We look for the biaxial strain in the (001) plane at which the volume per atom of GeBr4 (P2_1/c) reaches 34.21 Å³ within 0.10 Å³, and answer this with rev-vdW-DF2 calculations in Quantum ESPRESSO 7.5. Only the settings 0, +1.5, +3 and +4.5 % are open to calculation.

The first run, at +4.5 %, gives 36.54 Å³. So far the result is too high, and stretching a crystal usually gives it more volume. The search therefore continues with +3 % and obtains 35.77 Å³.

The last two runs, joined by a straight line, point to about 0.0 %. At 0 %, the nearest available setting, the result is 34.28 Å³. This is close enough to the target of 34.21 Å³, which ends the search after three runs.